A target volume per atom among crystals that contain thallium

Which of 13 crystals that contain thallium has a volume per atom of 30.975 Å³, within 0.500 Å³? We calculate volume per atom for one candidate at a time, at the WC level with SIESTA. Known values of mean atomic mass for all candidates are given in the following table.

| candidate | mean atomic mass (u) |
|---|---|
| TlGeI3 (Cmcm) | 131.54 |
| TlCuS2 (P-4m2) | 83.01 |
| Y3MgTl2 (P-3m1) | 116.63 |
| InTl2I3 (Cmmm) | 150.71 |
| TlCl (rock salt) | 119.91 |
| TlSb2P3 (P-6m2) | 90.14 |
| GaTlTe2 (I4/mcm) | 132.33 |
| KTlO (C2/m) | 86.49 |
| InTlAg2S4 (I-4) | 82.90 |
| TlCuTe2 (P-4m2) | 130.78 |
| MnTlNi2 (Heusler) | 94.18 |
| InTl2Cl3 (Cmmm) | 104.99 |
| SrTl (CsCl type) | 146.00 |

The choice of candidates relies on a trend from earlier results for crystals that contain thallium: a higher mean atomic mass mostly goes with a larger volume per atom.

1. First in line is TlGeI3, with a volume per atom of 35.579 Å³.
2. Since the value is too high, Y3MgTl2 is tried next, having a lower mean atomic mass of 116.63 u. It yields 26.139 Å³.
3. Following a straight line through the last two results points to a mean atomic mass of roughly 124.27 u. The nearest candidate, TlCl with 119.91 u, gives 31.233 Å³.

Matching the target of 30.975 Å³, this crystal is the one sought, found after three runs.